Search among films with (010) faces that contain oxygen for a target electron affinity

Using VASP and PBEsol, the electron affinity is calculated for candidates from a set of 15 films with (010) faces that contain oxygen, one at a time, until a value within 0.10 eV of 4.29 eV is found. Structural relaxation was performed separately, with PBE.

The band gap of each candidate, known from earlier calculations, is listed below.

| candidate | crystal structure | film | band gap (eV) |
|---|---|---|---|
| TaAlO4(010) | Pbcn | 17.1 Å | 3.17 |
| HfO2(010) | Pca2_1 | 15.1 Å | 3.55 |
| SiGeO4(010) | Cmmm | 12.4 Å | 2.05 |
| HfSiO4(010) | Cmmm | 6.6 Å | 2.00 |
| ZrO2(010) | P2_1/c | 10.5 Å | 2.12 |
| GeSnO4(010) | Cmmm | 13.3 Å | 0.80 |
| Si2P2O(010) | Cmc2_1 | 12.7 Å | 0.98 |
| SiGeN2O(010) | Cc | 11.4 Å | 2.32 |
| NaAlO2(010) | Pna2_1 | 3.5 Å | 2.58 |
| SnO2(010) | – | 12 Å, O at the surface | 0.87 |
| MgWO4(010) | P2/c | 17.3 Å | 3.26 |
| YTaO4(010) | P2/c | 5.5 Å | 4.61 |
| MgZnO2(010) | C2/m | 7.6 Å | 0.75 |
| LiPbIO(010) | C2/m | 10.1 Å | 2.57 |
| ZnWO4(010) | P2/c | 17.5 Å | 2.79 |

In earlier results for films with (010) faces that contain oxygen, crystals with a larger band gap mostly had a smaller electron affinity, and this is used to direct the search. Run 1, LiPbIO(010): 3.17 eV. The value is too low. HfSiO4(010), with its smaller band gap of 2.00 eV, is calculated next and yields 5.32 eV. Assuming a linear relation between the last two points gives 2.27 eV. The remaining candidate closest to this in band gap is SiGeN2O(010) (2.32 eV). Its value is 4.32 eV. This crystal meets the criterion, which concludes the search.